One by one, 12 crystals that contain gallium are calculated with PET-OMAD-S in UPET, with the goal of finding a maximum zone-centre phonon frequency without LO shift of 773.16 cm⁻¹ within 20.00 cm⁻¹.

Earlier calculations provide the bulk modulus for all of the candidates, summarised in the table that follows.

| candidate | bulk modulus (GPa) |
|---|---|
| Al2Ga2InSb5 (Cm) | 47.87 |
| Ga3InSbAs3 (Cm) | 55.20 |
| Ga6SbAsP4 (C222) | 70.98 |
| TaGaC2 (P3m1) | 159.64 |
| Al2GaAs3 (I-4m2) | 66.00 |
| Ga2CdSnSb4 (Cm) | 42.19 |
| Sc3GaO (Pm-3m) | 106.67 |
| Ga4SbAs2P (I-42m) | 63.04 |
| Ga4In3As5N2 (R3m) | 70.59 |
| GaAlP2 (P3m1) | 79.56 |
| GaAuSnS4 (I-4) | 36.06 |
| GaAl3N4 (Pm) | 191.50 |

Earlier results give a useful pointer here: among crystals that contain gallium, those with a higher bulk modulus tend, in most cases, to have a higher maximum zone-centre phonon frequency without LO shift as well.

The search starts with Al2Ga2InSb5, whose maximum zone-centre phonon frequency without LO shift is found to be 309.75 cm⁻¹.

This is too low, so a crystal with a higher bulk modulus is chosen next: TaGaC2, with a bulk modulus of 159.64 GPa. It gives 772.41 cm⁻¹.

Since this result falls within the tolerance, this is the crystal that was sought, found after two runs.